**Determination of the pressure required for a target density in Ga3AlAs4 (P-43m)**

Calculations at the r2SCAN level with GPAW were used to find the pressure for which the density of Ga3AlAs4 (P-43m) equals 5.191 g/cm³ to within 0.020 g/cm³. Only the settings 0, 2, 4 and 6 GPa could be sampled in the calculations.

A value of 4.854 g/cm³ resulted from the initial run at 0 GPa. The value obtained so far was too low. Since pressure raises the density, the search moved to 4 GPa, which gave 5.093 g/cm³. The target is reached at about 5.6 GPa according to a straight line through the last two results. At 6 GPa, the closest available setting, 5.199 g/cm³ was found. This is within the tolerance, and the search was therefore ended.